At which biaxial strain in the (001) plane does the minimum direct gap of Ba2TiSnO6 (P4/mmm) reach 2.00 eV, within 0.01 eV? We answer this with PBE calculations in GPAW 26.7.0. Only the settings -1, -0.5, 0, +0.5 and +1 % are available for runs.

We start at 0 % and get 1.96 eV.

The value is too low. With only one run we cannot yet tell which direction raises it, so a second run follows at -0.5 %: 2.00 eV. That is close enough to 2.00 eV, so we stop.